Among 12 crystals that contain indium, we look for one whose transverse speed of sound is 2.18 km/s, give or take 0.09 km/s, using PET-MAD-S 1.6 in UPET to calculate one candidate after another. The mean atomic mass of every candidate is already known and listed below.

```
candidate     structure  mean atomic mass (u)
Ga2InB3As2P4         P1                 46.70
Mg4AlIn3           R-3m                 58.58
Sc3Ga2InN6         P2/m                 39.43
BeInN            P2_1/c                 45.95
In2AsP            I-42d                 83.88
AlGa2InSb3P          P1                 84.69
ScInAg2S4        P222_1                 62.97
InP           rock salt                 72.90
InCuSn             R-3m                 99.03
Ga4InAsP4           R3m                 59.25
In3AsPN            Imm2                 77.39
InBSb2              R3m                 92.29
```

Within crystals that contain indium, earlier results link a higher mean atomic mass to a lower transverse speed of sound in most cases. That link steers the choice. Calculated first, AlGa2InSb3P yields a transverse speed of sound of 2.36 km/s. The result is too high. Aiming lower, we pick a candidate with a higher mean atomic mass, namely InBSb2 with 92.29 u, and obtain 2.18 km/s. That matches the target of 2.18 km/s within the tolerance, so the search ends with this crystal.